**A wanted density among crystals of space group P4mm that contain nitrogen**

A density of 11.8 g/cm³ is wanted, within 0.3 g/cm³. The candidates are 17 crystals of space group P4mm that contain nitrogen. Each is calculated in turn, with r2SCAN in VASP.

For each candidate, the mean atomic mass is known in advance. The values are as follows.

| candidate | mean atomic mass (u) |
|---|---|
| Ta2CrRuN2 | 90.5 |
| Hf2TiVN4 | 64.0 |
| Nb2CrMoN2 | 60.3 |
| Ti2Nb2CN3 | 41.9 |
| HfTi2MoN4 | 53.3 |
| Hf3WCN3 | 96.7 |
| Ta3W3N4 | 115.0 |
| Hf3TiCN3 | 79.7 |
| HfTiCN | 63.1 |
| ScGa2InN4 | 44.4 |
| Nb2Cr2CN | 52.6 |
| Hf3SiCN3 | 77.2 |
| ZrTaNb2N4 | 64.3 |
| Ba2VAsN4 | 57.1 |
| SrNbNO2 | 45.3 |
| TiVCN | 31.2 |
| ZrHfTi2N4 | 52.7 |

Earlier results for crystals of space group P4mm that contain nitrogen show that those with a higher mean atomic mass mostly have a higher density. This is used to guide the choice. The first choice is Nb2Cr2CN, with a result of 7.7 g/cm³. The result is too low. A higher mean atomic mass is therefore sought. Hf3TiCN3 is chosen (79.7 u), and it gives 11.7 g/cm³. The crystal sought has therefore been found.